# Finding the share of Zn replaced by Cd that gives MgZnO2 (Pm) a chosen lattice parameter a

Using r2SCAN in VASP, we vary the share of Zn replaced by Cd for MgZnO2 (Pm) until its lattice parameter a comes to 5.6682 Å, within 0.0200 Å. We can run the calculations at 0, 33.3, 66.7 and 100 %, and at no other settings.

At 0 %, the first result is 5.5799 Å. Since the first run already used a setting at the edge of the range and gave too low a value, only one direction is left. The run with 66.7 % gives 5.8049 Å.

A straight line through the two latest results hits the target at about 26 %. The closest setting is 33.3 %, with a result of 5.6741 Å. This meets the target of 5.6682 Å within the tolerance, so no further runs are needed. In total the search took three runs.